Finding the biaxial strain in the (001) plane that gives BaSrHfTiO6 (F-43m) the wanted volume per atom

The question is at which biaxial strain in the (001) plane the volume per atom of BaSrHfTiO6 (F-43m) reaches 13.122 Å³, within 0.030 Å³. I answered it with WC calculations in GPAW 26.7.0. Only -2.25, -1.5, -0.75 and 0 % are available as settings for the runs, so intermediate values can't be checked directly.

At -1.5 %, the first calculation comes out at 12.903 Å³. The current value is too low, and stretching a crystal usually gives it more volume. That makes 0 % the sensible next step. It gave 13.181 Å³. The target lies between the results at -1.5 % and 0 %, so the next run is at -0.75 %, in between. It gives 13.041 Å³. So the search ends without a match. The results for -0.75 % and 0 % bracket 13.122 Å³, but both are outside the tolerance. The nearest is 0 % at 13.181 Å³, and a linear interpolation suggests the target would be reached at about -0.32 %.